Identification of a crystal with a specified electron affinity among films that contain hafnium

The electron affinity of 11 films that contain hafnium is computed candidate by candidate at the PBEsol level in GPAW until a value of 1.784 eV within 0.100 eV is obtained. The band gap of each candidate, as known from earlier calculations, is listed in the following table.

```
candidate       crystal structure                    film  band gap (eV)
Hf2In2O7(010)                C2/m                  13.5 Å            2.6
HfWN2O2(010)                   Pc                  10.1 Å            2.1
Sr2HfSnO6(100)               I4/m                  11.4 Å            2.7
ZrHfSe2O2(010)                  –  7 Å, Se at the surface            0.2
HfSnO4(100)                  Cmmm                   6.8 Å            1.8
Y2HfSiO7(010)                  Cm                   9.2 Å            4.0
HfC(110)              zinc blende                   3.5 Å            0.6
RbHfAgTe3(010)             P2_1/m                   4.2 Å            1.4
HfPbO3(001)                  Pnma                   5.8 Å            3.6
SrHf2PbO6(100)              I-42m                   8.6 Å            2.9
Hf2SO3(100)                     –  10 Å, S at the surface            1.5
```

The choice of candidates is guided by earlier results for films that contain hafnium, in which those with a larger band gap mostly show a smaller electron affinity.

1. The first candidate, HfWN2O2(010), yields an electron affinity of 5.133 eV.
2. Since this result is too high, a crystal with a larger band gap is selected next: Y2HfSiO7(010), with 4.0 eV, which gives 1.764 eV.

This crystal is therefore the one sought, and the search was ended after two runs.